# A screen of crystals of space group Cmmm that contain oxygen for a chosen volume per atom

The task is to find, among 10 crystals of space group Cmmm that contain oxygen, a crystal with a volume per atom of 11.0 Å³ within 0.2 Å³. We calculate one candidate after another with PET-OMat-S, using UPET.

The following table gives the mean atomic mass for each candidate, which is known before the search.

| candidate | mean atomic mass (u) |
|---|---|
| Nb2WO8 | 45 |
| HfSi3O8 | 33 |
| ZrSi3O8 | 25 |
| HfV3O8 | 38 |
| VPbO4 | 54 |
| VCoO4 | 29 |
| BaCd3O4 | 67 |
| TiSi3O8 | 22 |
| Hf3TiO8 | 59 |
| TaBiO4 | 76 |

The choice follows a trend from earlier results. In crystals of space group Cmmm that contain oxygen, the volume per atom is mostly larger when the mean atomic mass is higher.

For the first candidate, VCoO4, we obtain 9.5 Å³.

The value falls short of the target. We therefore try HfV3O8, which has a higher mean atomic mass of 38 u, and obtain 10.9 Å³.

The result falls within the tolerance, so this is the crystal the search is after.